### Finding the right share of Os replaced by Fe for the refractive index at 589 nm of In3Os (P4_2/mnm)

For In3Os (P4_2/mnm), we want a refractive index at 589 nm of 5.021 (within 0.050) and ask which share of Os replaced by Fe gives it. Calculations with TM in VASP were used to find out. The structures we used were relaxed beforehand with a different method, r2SCAN. The calculations could be done at 0, 25, 50 and 100 % only.

At 25 %, the result is 4.888. That falls short of the target. To find out which direction helps, we made a second run at 0 % and got 4.691.

The linear estimate from the last two runs is about 42 %. We used 50 %, the nearest available setting, which gives 5.021. That is within the tolerance, so the search stops here.